# Finding the share of S replaced by Te that gives NbWS4 (single layer) the wanted formation energy

At which share of S replaced by Te does NbWS4 (single layer) have a formation energy of −0.822 eV/atom? We accept a deviation of 0.050 eV/atom. The calculations use PBEsol in SIESTA. Pick the setting from this list: 0, 25, 50, 75 and 100 %. Other values cannot be run.

We start at 100 %. The result is −0.146 eV/atom.

The first setting was at the edge of the range. Its result is too high. The remaining settings all lie on one side of it. Next comes 50 %, which gives −0.623 eV/atom.

We draw a straight line through the last two results. It meets the target at about 29 %. We run at 25 %, the closest setting we have, and get −0.831 eV/atom.

This is within the tolerance, so the search ends.